Our task is to find the number of layers at which CdCl2 (R-3m) has a band gap of 4.60 eV, within 0.02 eV. We shall do this by running r2SCAN+D3(BJ) calculations in GPAW. These calculations start from crystal structures that had been relaxed with another method, namely PBE+D3(BJ). We are limited to a fixed set of settings here, namely 1, 2, 3 and 5 layers, so no other values can be chosen.

Our first calculation is at 2 layers. The result is 4.38 eV.
This is below the target. To see which way to move, we need a second run, so we try 5 layers and get 4.17 eV.
The last step went the wrong way, so we try 1 layer, on the other side. It gives 4.60 eV.
That is close enough to the target of 4.60 eV, and we can stop.